## Searching crystals that contain tin for a target minimum direct gap

The task is to find which of 12 crystals that contain tin has a minimum direct gap of 4.50 eV, within 0.10 eV. We calculate the minimum direct gap for one candidate at a time with PBEsol0 in VASP. The crystal structures had been relaxed with PBE before these calculations. Before starting, here is the mean atomic mass of every candidate, taken as known.

```
candidate         structure  mean atomic mass (u)
SnF2               P4_12_12                 52.24
Ba2TiSnO6              Amm2                 53.72
SnPbO3     cubic perovskite                 74.78
GeSn4Te4S               R3m                108.99
BaSnO3     cubic perovskite                 60.81
SnPb2O4            P4_2/mbc                 85.30
Ba2TiSnO6             Fm-3m                 53.72
Si5SnC6                  R3                 27.60
Li2WSnO6                 R3                 41.24
SnSiO4                   C2                 35.13
MgSnO3     cubic perovskite                 38.20
Si2SnCO8                 C2                 26.24
```

Among crystals that contain tin, a higher mean atomic mass mostly goes with a smaller minimum direct gap, according to earlier results. That helps us decide which candidate to try.

The first candidate is GeSn4Te4S, and its minimum direct gap comes out as 0.92 eV. To bring the result up, we choose Li2WSnO6, whose mean atomic mass of 41.24 u is lower. Its result is 4.89 eV. From a straight line through the last two results, the target should sit at a mean atomic mass of about 47.90 u. SnF2, with 52.24 u, is the nearest remaining candidate and gives 5.61 eV. The result for SnF2 breaks the rule of thumb, a reminder that the mean atomic mass is not the only factor. The search continues. To bring the result down, we choose SnPbO3, whose mean atomic mass of 74.78 u is higher. Its result is 4.45 eV. That matches the target within the tolerance, and the search ends with this crystal.